Which strain along [1-100] under uniaxial stress brings the mean nearest-neighbour distance of BiSbTe3 (R3m) to 3.0579 Å, give or take 0.0004 Å? The answer comes from PBE+D3(BJ) calculations in VASP. No values are stored for settings other than -0.75, 0, +0.75 and +1.5 %.

First, at +1.5 %: 3.0658 Å. It is known that stretching a crystal usually moves its atoms apart. With the current value too high, the next setting is +0.75 %, and it gives 3.0644 Å. The last step went the right way but not far enough, so the next run goes further, to 0 %. It gives 3.0633 Å. Moving the same way, only further, the next run is at -0.75 % and gives 3.0578 Å. That result is close enough to 3.0579 Å, and the search stops after four runs.